## Searching films with (10-10) faces for a set surface energy

Which of 12 films with (10-10) faces had a surface energy of 2.19 J/m², within 0.07 J/m²? We calculated one candidate after another with PBEsol in VASP 6.6.1.

Earlier calculations had given the mean nearest-neighbour distance for every candidate, as listed below.

| candidate | crystal structure | film | mean nearest-neighbour distance (Å) |
|---|---|---|---|
| CuAuSb2(10-10) | P-3m1 | 11.1 Å | 2.6397 |
| HfTiN2(10-10) | P-3m1 | 10.5 Å | 2.1311 |
| Pb6SeS5(10-10) | P-3m1 | 10.9 Å | 2.7558 |
| PdSb(10-10) | NiAs type | 10.6 Å | 2.6832 |
| Ti2CN(10-10) | R-3m | 3.5 Å | 1.9816 |
| GaN(10-10) | wurtzite | 13.8 Å | 1.9011 |
| AlN(10-10) | wurtzite | 5.4 Å | 1.7951 |
| ZrHf(10-10) | R-3m | 4.5 Å | 2.9422 |
| InCuO2(10-10) | R-3m | 5.7 Å | 1.8604 |
| InAs(10-10) | wurtzite | 7.5 Å | 2.5974 |
| Mg5In(10-10) | P-62m | 4.8 Å | 3.1027 |
| Mg2PtSi(10-10) | P6_3/mmc | 7.4 Å | 2.5371 |

The choice was guided by earlier results for films with (10-10) faces: a larger mean nearest-neighbour distance mostly went with a lower surface energy. The surface energy of HfTiN2(10-10), the first candidate, was 1.92 J/m². Too low: the next choice was GaN(10-10), whose mean nearest-neighbour distance was smaller at 1.9011 Å. The result was 1.78 J/m². Against the rule, the result for GaN(10-10) was further from the target. Factors other than the mean nearest-neighbour distance played a part, and the search went on. To bring the value up, we picked AlN(10-10), with a smaller mean nearest-neighbour distance of 1.7951 Å, and obtained 2.18 J/m². This was the crystal the search had been looking for, found after three runs.